The question addressed here is what biaxial strain in the (10-10) plane gives Mg2Ni (P6_222) a density of 3.46 g/cm³, within 0.01 g/cm³. It is answered by a sequence of PET-OMAD-S calculations in UPET. Calculations are available only at the following settings: -2.4, -1.2, 0, +1.2 and +2.4 %.

The initial setting is 0 %, and the corresponding result is 3.57 g/cm³. So far the result is too high. It is known that stretching a crystal usually lowers its density. The search therefore moves to +2.4 %, which yields 3.46 g/cm³. This is close enough to the target of 3.46 g/cm³ to satisfy the tolerance. The search therefore ends, having required two runs.